Which of 8 crystals of space group Fm-3m that contain tin has a volume per atom of 25.73 Å³, within 0.40 Å³? Candidates are calculated one by one with r2SCAN in the unnamed code.

Known mean atomic mass for each candidate:

```
candidate  mean atomic mass (u)
Cs2SnI6                   127.3
Nb3Sn                      99.4
CoSn3                     103.8
Si3Sn                      50.7
SnF3                       43.9
Sn3Se                     108.8
Mg2Sn                      55.8
SnTe3                     125.4
```

For crystals of space group Fm-3m that contain tin, a higher mean atomic mass has mostly gone with a larger volume per atom in earlier results. That trend steers the selection. The first crystal calculated is SnTe3, with a volume per atom of 29.04 Å³. This is too high, so a crystal with a lower mean atomic mass comes next: Sn3Se, whose mean atomic mass is 108.8 u. It gives 25.45 Å³. This crystal is the one the search was looking for.